The aim is to find, among 12 crystals that contain lead, a crystal whose formation energy is -2.8315 eV/atom within 0.0800 eV/atom. Each candidate is calculated in turn with PBEsol in VASP. Known for all candidates is the mean atomic mass, listed here:

```
candidate,structure,mean atomic mass (u)
Cs2GePbBr6,P4/mmm,103
HgPb3S4,R-3m,119
PbBr2,rutile,122
Li2CdPb,Heusler,83
LiGaPb2O6,P-31m,59
ZnPb2TeSe2,Immm,128
SnPb6Se7,R-3m,137
ZrSnPb2O6,Amm2,72
CaZr3Pb2O9,P4mm,58
BaTiSnPbO6,I-4,61
CuHgPb2O4,P4/mmm,93
Zn3PbS4,P3m1,66
```

Within crystals that contain lead, mean atomic mass and formation energy mostly rise together in earlier results, with a higher mean atomic mass giving a higher formation energy. This guides which candidate comes next.

First up is Cs2GePbBr6, with a result of -1.3141 eV/atom. The result is too high. Next is LiGaPb2O6, whose mean atomic mass is lower at 59 u, and it gives -1.1962 eV/atom. LiGaPb2O6 goes the wrong way, which shows that mean atomic mass is not all that matters. The search continues from here. Since the value is too high, CaZr3Pb2O9 follows, with its lower mean atomic mass of 58 u. The result is -2.8061 eV/atom. CaZr3Pb2O9 meets the target with -2.8061 eV/atom, after three runs.